I looked for the strain along [110] under uniaxial stress that gives TiN (rock salt) a Drude plasma energy of 7.933 eV, allowing 0.004 eV either way. The calculations use PBEsol in the unnamed plane-wave code. The available runs cover -3.6, -2.4, -1.2 and 0 % and nothing in between.

The run at -2.4 % comes out at 7.980 eV. Since the result is too high and one point gives no direction, I add a run at -3.6 %. It gives 8.010 eV. The linear estimate from the last two points is -0.5 %. I take 0 % as the nearest available setting. It gives 7.930 eV. That is within the tolerance, so I ended the search here after three runs.

The table below gives every run, in the order in which I ran them.

```
strain (%)  Drude plasma energy (eV)
-2.4                           7.980
-3.6                           8.010
0                              7.930
```